# Identifying a crystal with a required net spin moment per atom among crystals that contain europium

Which of 8 crystals that contain europium has a net spin moment per atom of 1.61 μB within 0.04 μB? To answer this, candidates were calculated one after another using PBE as implemented in VASP 6.6.1. For reference, the values of density of states near the Fermi level obtained in earlier calculations are summarised below for all candidates.

| candidate | structure | DOS within 0.2 eV of the Fermi level (states/eV per atom) |
|---|---|---|
| Eu3CdO4 | Pm-3m | 0.98 |
| EuSnPN | P3m1 | 0.90 |
| LaEuAl8 | Cmmm | 0.53 |
| CaEuAl8 | Cmmm | 0.35 |
| LiEuO2 | R-3m | 1.00 |
| EuCuO2 | R-3m | 1.08 |
| EuAgO2 | R-3m | 1.01 |
| EuBi2ClO4 | P4/mmm | 0.53 |

Previous results for crystals that contain europium show a general tendency for the net spin moment per atom to be larger when the density of states near the Fermi level is higher, and candidates were chosen with this in mind. For CaEuAl8, taken first, the result is 0.69 μB. The value lies below the target. The next candidate, EuSnPN, has a higher density of states near the Fermi level of 0.90 states/eV per atom and yields 1.61 μB. Its value matches the target of 1.61 μB within the tolerance, so this is the crystal being looked for.